For Li4SiSnP4 (Amm2), the pressure is sought at which the lattice parameter c equals 10.43 Å to within 0.06 Å. Each run uses PBEsol in GPAW. The available settings are limited to 0, 3, 6 and 12 GPa.

The search begins at 3 GPa, with a result of 10.71 Å. So far the value is too high. The next setting, 12 GPa, is chosen on the side indicated by the fact that pressure usually shortens the lattice parameters, and it gives 10.24 Å. A linear estimate from the last two runs places the target near 8.4 GPa. The closest setting that can be run is 6 GPa, and it gives 10.54 Å. Between the adjacent settings 6 GPa and 12 GPa the result crosses 10.43 Å, but neither run is within the tolerance. Of the two, 6 GPa comes closest with 10.54 Å. Interpolating linearly, the target would be reached near 8.2 GPa.